Zr3Au (Pm-3n): locating a target lattice parameter a as a function of share of Zr replaced by Ta

A target lattice parameter a of 5.3119 Å for Zr3Au (Pm-3n), within 0.0200 Å, is approached by varying the share of Zr replaced by Ta, with each run computed using PET-MAD-S 1.6 in UPET. Runs could be performed at 0, 33.3, 66.7, 83.3 and 100 % only.

The first run, at 83.3 %, gives 5.2551 Å. Since the value is too low and its dependence on the setting is not yet known, a run at 33.3 % is added, giving 5.4020 Å. A straight line through the last two runs reaches the target at about 64 %. The nearest available setting, 66.7 %, gives 5.3054 Å. The tolerance is therefore satisfied, and the search was completed after three runs.